The task is to find, among 13 crystals that contain tellurium, a crystal whose band gap lies within 0.10 eV of 2.72 eV. Candidates are calculated one after the other with PBE0 in PySCF 2.15.1. All structures used here had first been relaxed with PBE. The following table lists the candidates and their mean atomic masses, which are already known.

```
candidate             mean atomic mass (u)
CuAg2TeS3I (Cm)                      78.75
Li2CuTeS3I (Cm)                      53.51
Si2TeS3 (C2)                         46.66
AuSbTeSe (P3m1)                     131.33
In2CdTe4 (I-4)                      121.78
Hg2TeSe (P3m1)                      151.94
LiSbTeSe (P3m1)                      83.82
Pb2TeS (R-3m)                       143.51
Li2Te (antifluorite)                 47.16
Cd3TeSe2 (P3m1)                     103.80
ZnTe (zinc blende)                   96.49
Hg4Te3Se (P-43m)                    158.02
TeSe5 (C2)                           87.08
```

Since earlier results for crystals that contain tellurium show that those with a higher mean atomic mass mostly have a smaller band gap, the mean atomic mass of each candidate offered a guide to where its band gap would lie. Pb2TeS is calculated first. Its band gap is 1.62 eV. This is too low, so a crystal with a lower mean atomic mass is next: In2CdTe4, whose mean atomic mass is 121.78 u. It gives 2.03 eV. The last two results, joined by a straight line, point to a mean atomic mass of about 85.21 u. Running LiSbTeSe (83.82 u), the nearest remaining, gives 1.87 eV. With LiSbTeSe, the result moved in the wrong direction, so the mean atomic mass does not fully determine the outcome. The search continues from here. With the value too low, a candidate with a lower mean atomic mass follows. Li2Te, whose mean atomic mass is 47.16 u, gives 4.09 eV. A straight line through the last two results puts the target at a mean atomic mass of about 69.78 u. Of the candidates left, CuAg2TeS3I comes nearest (78.75 u), and it gives 2.15 eV. The result lies below the target. The next candidate therefore has a lower mean atomic mass: Li2CuTeS3I, at 53.51 u, which gives 2.76 eV. This is the crystal sought, since its result meets the target of 2.72 eV.